We look for a crystal with a defect formation energy of 2.378 eV, allowing 0.080 eV, among 11 point defects in crystals that contain antimony. One candidate at a time is calculated with rev-vdW-DF2 in VASP.

Earlier calculations give the maximum shift of a host atom for every candidate, as listed below.

```
candidate,crystal structure,defect,max. shift of a host atom (Å)
Sb4Te5Se,C2/m,"H interstitial, cell of 31 atoms",0.156
BSbN2,P3m1,"N vacancy (site 4 of 4), cell of 31 atoms",0.258
GaBSbN,R3m,"B-on-Ga antisite, cell of 28 atoms",0.439
GeSb2Se4,R3m,"Sb interstitial, cell of 29 atoms",2.388
GeBi3SbTe7,P3m1,"Te-on-Bi antisite (site 1 of 3), cell of 36 atoms",0.072
ScGeSbSe4,R3m,"Se vacancy (next to 3 Ge), cell of 27 atoms",0.129
GeSb4Te7,P-3m1,"Te vacancy (site 2 of 4), cell of 35 atoms",0.198
AlBiSb2Te5,P3m1,"Te-on-Bi antisite, cell of 36 atoms",0.251
BiSb3Te3Se3,R3m,"Sb vacancy (site 3 of 3), cell of 29 atoms",0.214
Sb4Te2Se3S,Cm,"Te-on-Se antisite (site 1 of 3), cell of 30 atoms",0.068
BiSb5Te9,P3m1,"Te vacancy (site 1 of 9), cell of 44 atoms",0.145
```

Earlier data on point defects in crystals that contain antimony show a tendency that helps here. Those with a larger maximum shift of a host atom mostly also have a higher defect formation energy, and the next candidate is chosen accordingly. The search starts with the Te vacancy in BiSb5Te9, which gives 1.496 eV. Because this is too low, we try the B-on-Ga antisite in GaBSbN, which has a larger maximum shift of a host atom (0.439 Å), and obtain 2.083 eV. Since the result lies below the target, we turn to a crystal with a larger maximum shift of a host atom. This is the Sb interstitial in GeSb2Se4, at 2.388 Å, and it gives 2.408 eV. This is close enough to 2.378 eV, so this crystal is the answer to the search.